Here the density of Sn (diamond) should come out at 5.05 g/cm³, within 0.02 g/cm³. The unknown is the share of Sn replaced by Ge. We search for it with PBE runs in the unnamed code. Bear in mind that the runs are limited to 0, 12.5, 62.5, 87.5 and 100 %.

Run one, at 12.5 %, returns 5.34 g/cm³. The result lies above the target, and one run gives no direction. So we also run at 87.5 %, which gives 5.12 g/cm³.

The change was in the right direction but too small. At 100 %, further along, we get 5.04 g/cm³. That is close enough to 5.05 g/cm³. The search stops after three runs.

Here are all the runs from this section, listed in the order they were made.

| share replaced (%) | density (g/cm³) |
|---|---|
| 12.5 | 5.34 |
| 87.5 | 5.12 |
| 100 | 5.04 |